## Finding a crystal with a chosen bulk modulus among crystals of space group I-4 that contain germanium

Which of 9 crystals of space group I-4 that contain germanium has a bulk modulus of 91 GPa, within 6 GPa? To answer this, the bulk modulus is calculated for one candidate at a time with SevenNet-0 in SevenNet.

Earlier calculations provide the formation energy of every candidate, as listed in the following table.

```
candidate   formation energy (eV/atom)
Cd2SiGeAs4                      −0.120
Mg2SiGeAs4                      −0.305
ZrHfGe2O8                       −2.590
ZrHfTiGeO8                      −2.935
Cd2SiGeP4                       −0.169
Hf2SiGeO8                       −2.895
Cd4SiGeO8                       −1.621
Ga4Ge2SeS                       −0.304
Zn2GeSnAs4                      −0.179
```

Previous work on crystals of space group I-4 that contain germanium shows that a higher formation energy usually goes with a lower bulk modulus. Within crystals of space group I-4 that contain germanium, this serves as a guide when choosing which candidate to calculate. The first calculation, for Zn2GeSnAs4, yields 52 GPa. Too low, so the search moves to a lower formation energy. Mg2SiGeAs4, at −0.305 eV/atom, yields 53 GPa. That falls short, so the next candidate is Cd4SiGeO8, with a lower formation energy of −1.621 eV/atom. The calculation gives 75 GPa. Joining the last two results by a straight line gives a formation energy of about −2.578 eV/atom for the target. ZrHfGe2O8, with −2.590 eV/atom, is the closest of those remaining and gives 208 GPa. Summary of the unsuccessful search: according to the rule used and the results to date, the required formation energy lies between −2.590 eV/atom and −1.621 eV/atom. No candidate left untried falls in that range. Closest value: 75 GPa, obtained for Cd4SiGeO8.